The goal is a band gap of 0.816 eV for GaIn3Se4 (Pm), within 0.020 eV. We look for the share of Se replaced by S that gives it. The runs use PBE+D3(BJ) in the unnamed plane-wave code. Nothing between the listed points is computed. The available settings are 0, 25, 50, 75 and 100 %.

The search begins at 50 %, which gives 0.541 eV. Too low. With only one point, the direction is unclear. A second run at 75 % gives 0.693 eV. From a straight line through the last two runs, the target sits at roughly 95 %. Running at 100 %, the closest option, gives 0.808 eV. That result falls inside the tolerance. The search ends here, with three runs in total.

Below is the full list of runs. Each row is one run, in the order it was made.

| share replaced (%) | band gap (eV) |
|---|---|
| 50 | 0.541 |
| 75 | 0.693 |
| 100 | 0.808 |